The search covers 12 films that contain tellurium, of which one with an electron affinity of 3.86 eV, to within 0.05 eV, is required. Each candidate is calculated individually with PBE in CP2K 2026.2. Prior to these calculations, all structures were relaxed with PBEsol. Earlier calculations provide the band gap for every candidate, as given in the following table.

| candidate | crystal structure | film | band gap (eV) |
|---|---|---|---|
| Pb5TeSe2S2(11-20) | R-3m | 8.6 Å | 1.1 |
| Ge2SnTe2Se(11-20) | P3m1 | 4.2 Å | 0.7 |
| Y4TeSeC2(11-20) | – | 7 Å, Te at the surface | 0.7 |
| KNaLi2Te2(110) | Pmma | 9.3 Å | 2.1 |
| Sc2TeSeO(11-20) | R3m | 5.5 Å | 1.4 |
| CdTe(110) | zinc blende | 6.9 Å | 1.7 |
| Ge2Sb2Te5(010) | Cm | 6.0 Å | 0.4 |
| Sc2GeTe2Se2(100) | Imm2 | 14.0 Å | 0.3 |
| Pb6TeSe2S3(100) | C2/m | 12.8 Å | 0.9 |
| Ge4SnTe4Se(11-20) | R3m | 6.3 Å | 0.4 |
| Ge2TeSe(11-20) | R3m | 10.1 Å | 0.6 |
| Zn5Te4Se(100) | I-4 | 9.5 Å | 1.4 |

Among films that contain tellurium, a larger band gap has in earlier results mostly gone together with a smaller electron affinity. The search draws on this tendency. The search begins with Sc2TeSeO(11-20), whose electron affinity is calculated to be 3.67 eV. Being too low, this value points to a crystal with a smaller band gap. Pb5TeSe2S2(11-20), with 1.1 eV, is calculated next and gives 3.53 eV. The result for Pb5TeSe2S2(11-20) has moved away from the target, contrary to the rule of thumb, which indicates that the band gap is not the only factor involved. The search nonetheless continues. To raise the result, the search moves to a smaller band gap, selecting Ge2SnTe2Se(11-20) (0.7 eV). The value obtained is 3.86 eV. This crystal thus satisfies the criterion, and the search ends here.